# Setting the band gap of RbTl5BrCl5 (Pmmm) through the choice of biaxial strain in the (001) plane

Target: a band gap of 2.514 eV for RbTl5BrCl5 (Pmmm), give or take 0.009 eV. The setting to find is the biaxial strain in the (001) plane. Calculations are done with PBE in VASP. The available settings are -2.4, -1.6, -0.8 and 0 %. There are no runs at any other setting.

The first calculation, at 0 %, yields 2.628 eV. Too high at an extreme setting means the search can only move one way. The next run uses -1.6 % and returns 2.514 eV. This lies within the tolerance of the target, and the search is done.